This search covers 8 crystals that contain aluminium and targets a band gap of 6.807 eV within 0.070 eV. The band gap is calculated for each candidate in turn, with r2SCAN+D4 in the unnamed code. Structural relaxation was done separately, with PBEsol. For all candidates, the mean atomic mass is known in advance:

\begin{tabular}{lrr}
\hline
candidate & structure & mean atomic mass (u) \\
\hline
Al2In3As2P3 & R3m & 64.1 \\
Al2GaAs3 & P3m1 & 58.1 \\
AlGa3In2As6 & Cm & 76.3 \\
AlAs & wurtzite & 51.0 \\
AlAuAsBr & Cc & 94.7 \\
AlGa3In2Sb6 & Cm & 99.7 \\
Al2O3 & R-3 & 20.4 \\
AlGa3In2Sb5As & Cm & 95.8 \\
\hline
\end{tabular}

We are guided by a trend from earlier results for crystals that contain aluminium: a higher mean atomic mass mostly comes with a smaller band gap.

Al2In3As2P3 comes first, and its band gap is 1.235 eV. Since the value falls short, we try Al2O3, whose mean atomic mass is lower at 20.4 u. It gives 6.784 eV. Al2O3 meets the target with 6.784 eV, after two runs.